At what share of Sn replaced by Ge does the net spin moment per atom of YMn6Sn6 (P6/mmm) reach 0.882 μB, to within 0.005 μB? Calculations with PBEsol in GPAW 26.7.0 answer the question. Before any of these values were calculated, the structures were relaxed using PBE. The choice is limited, as the calculations can be carried out only at 0, 16.7, 66.7, 83.3 and 100 %.

The first run, at 66.7 %, gives 0.922 μB. This is above the target, but one run alone cannot say in which direction to move. A second run at 83.3 % gives 0.898 μB.

A straight line through the last two runs reaches the target at about 94 %. The nearest available setting is 100 %, which gives 0.884 μB. That lies within the tolerance, and no further runs are needed.